Finding the share of Si replaced by Ge that gives PtSi (Pnma) a target formation energy

The goal is the share of Si replaced by Ge that brings the formation energy of PtSi (Pnma) to −0.54 eV/atom, within 0.01 eV/atom. We calculate with PBEsol in the unnamed plane-wave code. For this question, the data set offers runs at 0, 25, 50, 75 and 100 % and nowhere else.

A first run at 0 % returns −0.73 eV/atom. A value that is too low at the outermost setting leaves only one direction open. The search therefore tries 50 % next and obtains −0.61 eV/atom. From a linear estimate through the last two points, the target lies near 79 %. We take 75 %, the nearest setting, and get −0.56 eV/atom. The value moves toward the target without reaching it. We continue to 100 % and obtain −0.51 eV/atom. Between 75 % and 100 % the result passes the target of −0.54 eV/atom, but both values stay outside the tolerance and no further setting is available. The best result is −0.56 eV/atom, at 75 %. A straight line through the two results reaches the target at about 85 %.